## Adjusting the biaxial strain in the (0001) plane until Al6P5N (P31m) has the wanted mean nearest-neighbour distance

At what biaxial strain in the (0001) plane does Al6P5N (P31m) reach a mean nearest-neighbour distance of 2.1842 Å, to within 0.0020 Å? I run PET-OMAD-S calculations in UPET to answer that. I can run the calculations at -1.2, 0, +1.2 and +2.4 % and at no other settings.

I start at 0 % and get 2.1736 Å. The value so far is too low. Since stretching a crystal usually moves its atoms apart, I move to +2.4 %, which gives 2.1956 Å. The linear estimate from the last two runs puts the target at about +1.2 %. At +1.2 %, the closest setting I can use, the value is 2.1847 Å. This meets the target 2.1842 Å within the tolerance, so no further runs are needed.